Calculations with PBEsol in SIESTA determine the biaxial strain in the (001) plane that brings the volume per atom of ScN (rock salt) to 11.31 Å³ within 0.02 Å³. Only the settings 0, +0.8, +1.6 and +2.4 % are available for runs.

At 0 % the value is 11.18 Å³. Current value: too low. Because stretching a crystal usually gives it more volume, the search moves to +0.8 % and obtains 11.32 Å³.

The search is complete after two runs, as this result lies within tolerance. Interpolation between runs puts exactly 11.31 Å³ at about +0.743 %.